Screening films with (010) faces that contain nitrogen for a set value of band gap

This search runs through 11 films with (010) faces that contain nitrogen to find a band gap of 0.55 eV, allowing 0.09 eV. Calculations with PBEsol in Quantum ESPRESSO are done for one crystal at a time. For each candidate, the mean nearest-neighbour distance is already available from previous calculations.

| candidate | crystal structure | film | mean nearest-neighbour distance (Å) |
|---|---|---|---|
| Zr4CN3(010) | C2/m | 8.1 Å | 2.1812 |
| SiGeN2O(010) | Cc | 11.3 Å | 1.6892 |
| Y2AlGaN4(010) | Cm | 5.2 Å | 1.9533 |
| Y2Sc3N5(010) | Immm | 4.6 Å | 2.1554 |
| Na3PN2O6(010) | Imm2 | 15.7 Å | 1.6099 |
| ZrHfTiN3(010) | Imm2 | 8.9 Å | 2.1289 |
| ScAlInN3(010) | Imm2 | 4.5 Å | 2.1118 |
| HfTiN(010) | Cmmm | 3.7 Å | 2.0844 |
| CaLiN(010) | Pnma | 5.4 Å | 2.0786 |
| Sc4InN5(010) | Immm | 6.8 Å | 2.1996 |
| Ta2NbCN2(010) | Amm2 | 4.6 Å | 2.0076 |

In earlier results for films with (010) faces that contain nitrogen, the mean nearest-neighbour distance and the band gap mostly move in opposite directions: a larger mean nearest-neighbour distance comes with a smaller band gap. The search uses this.

The calculation for Zr4CN3(010), the first candidate, yields 0.00 eV.

To raise the value, a candidate with a smaller mean nearest-neighbour distance is taken: CaLiN(010), at 2.0786 Å. The result is 0.59 eV.

The result matches the target of 0.55 eV within the tolerance. This crystal is the one looked for.